### Searching crystals of space group P4/mmm for a wanted formation energy

Which of 9 crystals of space group P4/mmm has a formation energy of -0.70 eV/atom, within 0.08 eV/atom? We calculate the formation energy with LDA in SIESTA 5.4.2, one candidate at a time. We already know the mean nearest-neighbour distance of each candidate from earlier calculations:

| candidate | mean nearest-neighbour distance (Å) |
|---|---|
| TaPt | 2.77 |
| Li6BrClO2 | 2.08 |
| Cd4Te2SeS | 2.87 |
| AgPb | 3.06 |
| Al2NiRu | 2.51 |
| Al2CoIr | 2.48 |
| ZrCdSeO2 | 2.32 |
| InTlAs2 | 2.87 |
| MgZnS2 | 2.54 |

To choose, we use what earlier results show for crystals of space group P4/mmm. Those with a larger mean nearest-neighbour distance mostly have a higher formation energy as well. Our first calculation is for ZrCdSeO2. It gives -1.99 eV/atom. That is too low. So next we pick a crystal with a larger mean nearest-neighbour distance: TaPt, at 2.77 Å. It gives -0.69 eV/atom. That is close enough to -0.70 eV/atom. This crystal is the one we wanted.